## How the number of layers sets the minimum direct gap of InSe (C2/m)

Suppose we need the minimum direct gap of InSe (C2/m) to be 1.24 eV, to within 0.03 eV. At which number of layers does that happen? Calculations with LDA in SIESTA 5.4.2 can tell us. One detail to keep in mind is that the crystal structures were relaxed with PBE+D3(BJ) before these calculations were made. You cannot pick any value you like here. Runs are possible at 1, 2, 3 and 4 layers, and at no other settings.

As a first run, we take 1 layer. This gives 1.92 eV. At this point the search has one direction open: the first run used an end setting and its value was too high. So 2 layers is next, and it gives 1.59 eV. That moved toward the target but fell short. The next run is at 4 layers, further along, and gives 1.23 eV. Here the result matches the target of 1.24 eV within the tolerance, and the search ends.